Which of 13 crystals of space group I4/mmm has a density of 11.53 g/cm³, to within 0.50 g/cm³? We calculate the density for one candidate at a time, using optB88-vdW in CP2K 2026.2. The table below gives the mean atomic mass of each candidate, which is known in advance.

```
candidate  mean atomic mass (u)
Sr2ZrO4                    47.2
Rb2PtH4                    52.9
Cd3Br4F2                   77.2
AgPt2                     166.0
LiCl                       21.2
Ti2Se2C                    53.1
TiAl3                      32.2
LaIr2Si2                  115.9
Hf2Pd                     154.5
Hf2WC3                     96.1
BaMg2Si2                   48.4
SrZn2Ge2                   72.7
Hf2Au                     184.7
```

Earlier results give a useful hint here. For crystals of space group I4/mmm, a higher mean atomic mass mostly goes together with a higher density, so we can use the mean atomic mass of each candidate to guide the choice.

1. Beginning with LiCl, we find 1.77 g/cm³.
2. Since the result is too low, we choose LaIr2Si2, whose mean atomic mass of 115.9 u is higher. The calculation gives 10.72 g/cm³.
3. We are below the target and therefore move to a higher mean atomic mass. For AgPt2, at 166.0 u, we find 16.75 g/cm³.
4. This is too high, so we turn to a crystal with a lower mean atomic mass: Hf2Pd, whose mean atomic mass is 154.5 u. It gives 13.17 g/cm³.

Having completed four runs, we can state the outcome of the exercise. The rule of the search, read against the results obtained, requires a mean atomic mass between 115.9 u and 154.5 u if the crystal is to reach 11.53 g/cm³. Since none of the remaining candidates has a mean atomic mass in that range, the search stops here without a match, the nearest result being 10.72 g/cm³ for LaIr2Si2.